At what strain along [100] under uniaxial stress does the transverse strain of MnCoF4 (Cmmm) come to −0.35 %, within 0.04 %? Calculations with PBEsol in VASP 6.6.1 will settle this. We should keep in mind that runs can only be made at the following settings: -1.6, -0.8, +0.8 and +1.6 %.

The first calculation is done at −0.8 %. It gives 0.19 %. The value so far is too high. Since a crystal that is stretched in one direction usually shrinks across it, the next setting should lie on the side this indicates, and so we take +0.8 %, which gives −0.19 %. A linear estimate from the last two runs puts the target at roughly +1.47 %. The nearest setting is +1.6 %, which gives −0.37 %. The result is close enough to the target of −0.35 %, and no further runs are needed.

The table below lists every run described above, in the order in which they were made.

| strain (%) | transverse strain (%) |
|---|---|
| −0.8 | 0.19 |
| 0.8 | −0.19 |
| 1.6 | −0.37 |